To locate the biaxial strain in the (0001) plane that brings the volume per atom of Ga3InSe2S2 (P3m1) to 23.8 Å³ (tolerance 0.1 Å³), we carried out a series of MACE-MPA-0+D3(BJ) calculations with MACE. Calculations are available only at the following settings: -2.25, -1.5, -0.75 and 0 %.

At 0 %, the calculation gives 24.7 Å³. Because stretching a crystal usually gives it more volume, a value that is too high indicates on which side the target lies. The next run was therefore made at -0.75 % and yielded 24.4 Å³. A linear estimate from the last two results places the target near -2.25 %. At the closest available setting, -2.25 %, we obtain 23.8 Å³. The tolerance is thus satisfied, and the search terminates after three runs.

For reference, all calculations are collected below in the sequence in which they were carried out.

| strain (%) | volume per atom (Å³) |
|---|---|
| 0 | 24.7 |
| -0.75 | 24.4 |
| -2.25 | 23.8 |